Which strain along [1-100] under uniaxial stress brings the band gap of Lu4ScAl2GaO12 (R3) to a set value

For Lu4ScAl2GaO12 (R3), the band gap is to be brought to 3.60 eV, within 0.01 eV, by choosing the strain along [1-100] under uniaxial stress. Calculations with PBE in CP2K 2026.2 at different settings settle the question. The geometries were taken from an earlier relaxation with PBEsol, a method different from the one used here. Here the available settings are -1.2, 0, +1.2 and +2.4 %, and results exist for no others.

The search opens with a run at 0 %, which gives 3.72 eV. That lies above the target. To learn which way to move, we add a run at −1.2 %, which gives 3.76 eV.

The value moved away from the target. A run on the other side, at +1.2 %, gives 3.66 eV. On a straight line through the last two points, the target lies at about +2.6 %. The closest setting we can use is +2.4 %, and there the result is 3.60 eV. That is close enough to the target, and the search is complete after four runs.